Using PBEsol in GPAW, runs on SiGe (P3m1) are made at several values of biaxial strain in the (0001) plane until the density comes to 3.908 g/cm³, within 0.009 g/cm³. Only the settings 0, +1, +2 and +3 % were available for the calculations.

Starting at +1 %, the calculation yielded 3.842 g/cm³.

Given that stretching a crystal usually lowers its density, a value that is too low indicates on which side the next setting should lie. Accordingly, 0 % was chosen and gave 3.905 g/cm³.

This result falls within the accepted tolerance around the target of 3.908 g/cm³. No further setting was tested.